**Exercise: setting the volume per atom of HgSe (zinc blende) by changing the share of Hg replaced by Zn**

The goal is to find the share of Hg replaced by Zn that brings the volume per atom of HgSe (zinc blende) to 28.9 Å³, with a tolerance of 0.3 Å³. Each run is a PBEsol calculation in GPAW. The settings you can choose from are 0, 25, 50, 75 and 100 %, and nothing in between can be run.

The calculation at 75 % comes out at 23.9 Å³.

Too low so far. Since one run says nothing about the direction, we add a run at 25 %. It gives 27.2 Å³.

This is an improvement, but not yet enough, so we continue to 0 % and get 29.1 Å³.

That is close enough to the target of 28.9 Å³, and we stop after three runs.

For exactly 28.9 Å³, interpolating between the runs gives a setting of about 2.6 %.